## Finding the strain along [11-20] under uniaxial stress at which NbN (NiAs type) reaches a target volume per atom

The task is to tune the strain along [11-20] under uniaxial stress for NbN (NiAs type) until its volume per atom is 10.83 Å³, give or take 0.01 Å³. Each run is an r2SCAN calculation in the unnamed plane-wave code. Only -1.5, 0, +1.5 and +3 % can be used as settings.

At 0 %, the first run gives 10.66 Å³. The value so far is too low. Since stretching a crystal usually gives it more volume, the next setting is +1.5 %. It gives 10.74 Å³. A straight line through the last two runs reaches the target at about +3.2 %. The nearest available setting is +3 %. It gives 10.82 Å³. The result lies within the tolerance, so the search is over.